The target is a volume per atom of 13.994 Å³, with a tolerance of 1.000 Å³, and the candidates are 13 crystals that contain iodine. Their volume per atom is calculated individually with rVV10 in the unnamed plane-wave code. The following table lists the candidates together with the mean atomic mass of each, already known.

| candidate | mean atomic mass (u) |
|---|---|
| FeI2 (C2/m) | 103 |
| Tl2ICl (Amm2) | 143 |
| SbTeI (P3m1) | 125 |
| YPbSbI2 (P-6m2) | 134 |
| MnI2 (C2/m) | 103 |
| Ga2IN (P3m1) | 70 |
| H2C6S2I2O (P-1) | 31 |
| LuPbAsI2 (P-6m2) | 142 |
| YI (P-3m1) | 108 |
| ZnIn2P2I2 (R3m) | 87 |
| SrPbPI (Pmm2) | 113 |
| FeNiI4 (P2_1/m) | 104 |
| NiIClO8 (R3) | 32 |

Earlier results for crystals that contain iodine show that those with a higher mean atomic mass mostly have a larger volume per atom. This guides the choice of the next candidate. YI is calculated first and gives 35.633 Å³. The value lies above the target. Choosing a lower mean atomic mass, the next candidate is NiIClO8 at 32 u, giving 14.191 Å³. The crystal thus meets the target of 13.994 Å³, and no further candidate is examined.